We searched among 11 crystals that contain bismuth for one with a minimum direct gap of 1.46 eV, within 0.09 eV, calculating the minimum direct gap of one candidate at a time with LDA in FLEUR MaX-R8.1. We took the crystal structures as previously relaxed with PBEsol. The mean atomic mass of each candidate was already known and was listed in the table below.

```
candidate           mean atomic mass (u)
CaMg2Bi2 (P-3m1)                     101
NaTi2BiO6 (Fm-3m)                     42
BaLiBi (P-6m2)                       118
Cs2AgBiBr6 (Fm-3m)                   106
NaBiO3 (R-3)                          56
Ca3Bi2 (P-3m1)                       108
LaSc2BiO6 (I-42m)                     53
Bi4PIO4 (C2/m)                       106
Ba2TaBiO6 (C2/m)                      76
NaTi2BiO6 (P4/mmm)                    42
Ba2BiSbO6 (R-3)                       70
```

The choice was guided by earlier results for crystals that contain bismuth: among them, a higher mean atomic mass mostly came with a smaller minimum direct gap.

The search started with CaMg2Bi2. Its minimum direct gap was 0.48 eV. The last value fell short of the target, so Ba2BiSbO6, with its lower mean atomic mass of 70 u, was calculated next, giving 2.69 eV. Being too high, the result led to the choice of Ba2TaBiO6, a crystal with a higher mean atomic mass of 76 u, which yielded 2.45 eV. The search was closed after three runs. Based on what had been computed and on the rule that steered the choice of candidates, a mean atomic mass between 76 u and 101 u was expected for the wanted crystal. No untried candidate fell between those bounds. The result nearest to the goal was 0.48 eV, obtained for CaMg2Bi2.